Quantum ESPRESSO calculations with rev-vdW-DF2 guide the search. The target is a maximum zone-centre phonon frequency without LO shift of 1222 cm⁻¹ for BN (Fmm2), within 20 cm⁻¹. We vary the biaxial strain in the (010) plane. The runs exist for 0, +1.5, +3 and +4.5 %, and for no other settings.

Run one uses 0 % and yields 1347 cm⁻¹. The first run used a setting at one end of the range and gave a value that is too high. Only settings on one side remain. The next run therefore uses +1.5 %, which gives 1266 cm⁻¹. We draw a straight line through the last two results. It hits the target near +2.3 %. We run at +3 %, the closest setting, and get 1187 cm⁻¹. No setting meets the target of 1222 cm⁻¹. The settings +1.5 % and +3 % are neighbours, and the target lies between their results. Neither result falls within the tolerance. The closest is +3 %, with 1187 cm⁻¹. A straight line between the two results reaches 1222 cm⁻¹ at about +2.3 %.